Target density of states near the Fermi level: a search across films with (11-20) faces

To find which of 9 films with (11-20) faces has a density of states near the Fermi level of 0.36 states/eV per atom within 0.03 states/eV per atom, I calculated the candidates one by one with PBEsol in GPAW.

Earlier calculations provide the mean nearest-neighbour distance for each candidate, as listed in the following table.

```
candidate	crystal structure	film	mean nearest-neighbour distance (Å)
TiNb4AlC2(11-20)	P-6m2	4.6 Å	2.247
Al5As3P2(11-20)	–	9 Å, P at the surface	2.480
MnCoGe(11-20)	P6_3/mmc	6.0 Å	2.410
TaSi3C4(11-20)	P3m1	7.8 Å	1.866
CaLiAl4Si4(11-20)	–	8 Å, Li at the surface	2.558
LiMoC2(11-20)	R-3m	7.7 Å	1.950
LaY2(11-20)	P-6m2	7.2 Å	3.429
InCuAgSn(11-20)	P3m1	4.3 Å	2.601
TaWN2(11-20)	P3m1	4.5 Å	1.991
```

For films with (11-20) faces, earlier calculations show that the density of states near the Fermi level mostly rises with the mean nearest-neighbour distance: a larger mean nearest-neighbour distance usually comes with a higher density of states near the Fermi level. This guided my choice.

The density of states near the Fermi level of InCuAgSn(11-20), the first candidate, is 0.72 states/eV per atom. To bring the result down, I turned to TiNb4AlC2(11-20), which has a smaller mean nearest-neighbour distance of 2.247 Å. Its result is 0.84 states/eV per atom. The result of TiNb4AlC2(11-20) departs from the expected trend and moves away from the target, so more than the mean nearest-neighbour distance is involved. The search went on. Since the result exceeds the target, the next candidate has a smaller mean nearest-neighbour distance. I took TaSi3C4(11-20) (1.866 Å) and obtained 0.17 states/eV per atom. From a linear estimate based on the last two results, the target corresponds to a mean nearest-neighbour distance near 1.974 Å. The closest remaining candidate is TaWN2(11-20), with 1.991 Å. Its result is 0.37 states/eV per atom. With this result, the crystal meets the target value 0.36 states/eV per atom, and no further candidates were needed.